Strain along [1-100] under uniaxial stress required for a specified minimum direct gap in Na3Sb (P6_3/mmc)

At which strain along [1-100] under uniaxial stress does the minimum direct gap of Na3Sb (P6_3/mmc) come to 0.284 eV, within 0.004 eV? Calculations with LDA in Quantum ESPRESSO answer this. Structures: relaxed in advance with PBEsol, not with the method used for these values. Only the settings 0, +1, +2 and +3 % can be run.

A first calculation at +2 % returns 0.314 eV. Too high. To establish the direction, the next run is at 0 %, which gives 0.371 eV. By a linear estimate, the target lies at about +3.1 %. Running at the nearest available setting, +3 %, gives 0.282 eV. The target of 0.284 eV is met within tolerance, and the search stops here.